## Finding the share of Pd replaced by Pt that gives NiCuPd4Sn2 (Pmmm) the wanted lattice parameter b

The aim is to find the share of Pd replaced by Pt at which NiCuPd4Sn2 (Pmmm) has a lattice parameter b of 4.0423 Å, to within 0.0030 Å. Each run uses SevenNet-l3i5 in SevenNet. Calculations are available only at 0, 6.25, 12.5 and 25 %.

A first calculation at 6.25 % yields 4.0541 Å. Since the value is too high and one run cannot indicate the direction, 0 % is tried next and gives 4.0609 Å. A linear estimate from the last two results puts the target near 17.1 %. The closest setting available, 12.5 %, gives 4.0487 Å. By a linear estimate from the two most recent runs, the target lies at about 19.1 %. At 25 %, the nearest available setting, the result is 4.0354 Å. The search ends without a match. Settings 12.5 % and 25 % are neighbours, and their results bracket the target of 4.0423 Å. Neither is within the tolerance. The nearest result is 4.0487 Å, from 12.5 %. Linear interpolation places the target at about 18.5 %.

Below, the same runs appear in tabular form, earliest first.

| share replaced (%) | b (Å) |
|---|---|
| 6.25 | 4.0541 |
| 0 | 4.0609 |
| 12.5 | 4.0487 |
| 25 | 4.0354 |